Question: at which strain along [010] under uniaxial stress does the minimum direct gap of As2Se3 (C2/m) reach 1.09 eV, within 0.01 eV? Calculations with HSE06+D3 in VASP 6.6.1 answer it. Only the following settings are available: -2, -1, 0, +1 and +2 %.

At +2 %, the first run gives 1.06 eV. A value that is too low at an end setting leaves one direction open. The search takes that direction. 0 % gives 1.14 eV. A straight line through the last two runs reaches the target at about +1.2 %. The nearest available setting is +1 %. It gives 1.10 eV. The tolerance is met. The search stops here.